### The band gap of AlGa2InP4 (Cm) as a function of shear strain between [010] and [001]: locating a target value

We look for the shear strain between [010] and [001] that brings the band gap of AlGa2InP4 (Cm) to 0.96 eV, allowing a tolerance of 0.01 eV. The calculations use PBEsol in VASP 6.6.1. Calculations are available only at 0, +1.5, +3 and +4.5 %, so the answer has to be one of these settings.

The search opens with a run at +3 %, which gives 1.02 eV.

The result lies above the target, and the direction is not yet known, so we add a run at +4.5 %. It gives 0.96 eV. We have thus reached 0.96 eV within the tolerance, and the search finishes here.